# Adjustment of pressure to reach a target change in volume per atom in CuAgS (Cmcm)

The search concerns CuAgS (Cmcm) and asks which pressure brings its change in volume per atom to -23.5 %, within 0.8 %. The answer is obtained from PBEsol calculations in GPAW. Calculations are available only at 5, 10, 15 and 20 GPa.

The first run, at 20 GPa, gives -25.8 %.

A value that is too low at the very edge of the range leaves only one direction open. Accordingly, 10 GPa is tried next, with a result of -20.0 %.

On a linear estimate from the last two points, the target would be met at about 16.0 GPa. A run at 15 GPa, the nearest setting available, gives -23.3 %.

This is within the tolerance of the target, and the search ends here.